The task is to find the uniaxial strain along z that brings the shortest interatomic distance of Ge (diamond) to 2.435 Å, within 0.002 Å, using PBEsol in the unnamed code. Here the choice is fixed in advance: a run is possible at -3, -2.5, -2, -1.5, -0.5, 0, +0.5, +1, +1.5, +2, +2.5 and +3 % and at no other setting.

Our first run is at 0 %, and it returns 2.458 Å.
We are too high at this point. The physics helps here: stretching a crystal usually moves its atoms apart. So we move to -2 %, and that gives 2.442 Å.
Drawing a straight line through these two points, the target falls at roughly -2.88 %. We go to -3 %, the closest setting we can use, and get 2.434 Å.
Here the result is inside the tolerance, and the search is done after three runs.